This section searches 12 crystals with the wurtzite structure for one whose width of the top valence band is 2.07 eV, within 0.09 eV. Each candidate is calculated in turn with PBE in the unnamed code. The following table lists the shortest interatomic distance of each candidate, taken from earlier calculations.

```
candidate  shortest distance (Å)
SiC                         1.89
ZnS                         2.36
CdS                         2.56
GeSe                        2.60
AlAs                        2.48
BN                          1.57
ZnO                         2.00
BeO                         1.66
AgI                         2.87
CdSe                        2.68
GaN                         1.97
AlN                         1.90
```

Since earlier results for crystals with the wurtzite structure show that those with a larger shortest interatomic distance mostly have a smaller width of the top valence band, the shortest interatomic distance of each candidate offered a guide to where its width of the top valence band would lie.

1. For the first candidate, AgI, the calculated width of the top valence band is 1.22 eV.
2. The result is too low. Turning to a smaller shortest interatomic distance, the next candidate is GeSe (2.60 Å), which gives 2.10 eV.

The search ends here, as this crystal is the one that was looked for.